For VWO5 (I4mm), where does the lattice parameter c hit 8.706 Å, to within 0.020 Å, as we vary the pressure? We find out with PBE in SIESTA 5.4.2. Now, runs can be done at 0, 2.5, 5 and 7.5 GPa, but not at any other setting.

We start at 0 GPa, which gives 8.961 Å. What we have so far is too high. Physics helps here: pressure usually shortens the lattice parameters. Following that, the next setting is 2.5 GPa, and it gives 8.834 Å. Drawing a straight line through the last two points puts the target near 5.0 GPa, so we go to 5 GPa, the closest available setting, and get 8.704 Å. That is close enough, and with three runs made the search is finished.

Below, the runs we just went through are gathered into a single table, kept in the order they were done.

```
pressure (GPa)  c (Å)
0               8.961
2.5             8.834
5               8.704
```